Finding the biaxial strain in the (001) plane that gives MoGe2 (I4/mmm) a desired mean nearest-neighbour distance

We want to find the biaxial strain in the (001) plane at which MoGe2 (I4/mmm) has a mean nearest-neighbour distance of 2.674 Å, to within 0.001 Å, using CHGNet 0.3.0 calculations in the chgnet package. Calculations are available only at the following settings: -0.5, 0, +0.5 and +1 %.

We begin at 0 % and obtain 2.665 Å. That falls short of the target. To learn which direction helps, we make a second run at +0.5 %, which gives 2.654 Å. A linear estimate from the last two points puts the target near −0.41 %, so we run at −0.5 %, the closest setting, and obtain 2.674 Å. This is within the tolerance, so the search ends here after three runs.